The volume per atom of NiSbS3 (C2/m) is to be brought to 18.482 Å³, with a tolerance of 0.050 Å³, by varying the pressure. All values are obtained from r2SCAN+rVV10 calculations in the unnamed plane-wave code. Only a limited set of settings is available for the calculations, namely 0, 1.5, 3 and 4.5 GPa.

A starting value of 19.236 Å³ is obtained at 0 GPa.

The next setting is fixed by the observation that pressure lowers the volume per atom. As the present value is too high, the run is made at 1.5 GPa. It gives 18.826 Å³.

The linear estimate from the last two runs is about 2.8 GPa. Since 3 GPa is the nearest available setting, it is chosen, and it gives 18.468 Å³.

The target of 18.482 Å³ is thus met within the tolerance, and the search is complete after three runs.